We searched 10 crystals that contain zinc for one with a minimum direct gap of 2.01 eV (within 0.09 eV). Candidates were calculated one after another with HSE06@PBE in GPAW. Before these calculations, all structures had already been relaxed with PBEsol.

For each candidate, the mean atomic mass was known beforehand:

| candidate | mean atomic mass (u) |
|---|---|
| ZnCd2Te3 (P3m1) | 112.17 |
| Zn2GeSnN4 (Pc) | 47.27 |
| Zn4Te3Se (P-4m2) | 90.41 |
| ZnCd3Se2S2 (Pm) | 78.08 |
| ZnCdSi2O6 (Cm) | 33.00 |
| MgZnHgTe3 (P3m1) | 112.18 |
| ZnPdP4 (Pc) | 49.28 |
| Mg2ZnO3 (Immm) | 27.00 |
| ZnCd2HgS4 (P3m1) | 77.38 |
| MgZn2S3 (I-4m2) | 41.87 |

Among crystals that contain zinc, a higher mean atomic mass had mostly gone with a smaller minimum direct gap in earlier results, and we chose candidates accordingly. For ZnCd2HgS4, the first candidate, the result was 1.63 eV. The value was below the target. We moved to a lower mean atomic mass and took ZnPdP4 (49.28 u), which gave 1.42 eV. Against the rule of thumb, ZnPdP4 took the result further from the target. The mean atomic mass alone did not decide it, and we continued. Since the result was too low, we chose ZnCdSi2O6, with a lower mean atomic mass (33.00 u). Its result was 3.14 eV. Joining the last two results by a straight line gave a mean atomic mass of about 43.70 u. We took MgZn2S3, the nearest remaining candidate at 41.87 u, and got 3.65 eV. The result for MgZn2S3 moved away from the target, against the rule of thumb, so the mean atomic mass was not all that counted. The search went on. Since the result was too high, we chose Zn2GeSnN4, with a higher mean atomic mass (47.27 u). Its result was 2.08 eV. So this was the crystal in question, found after five runs.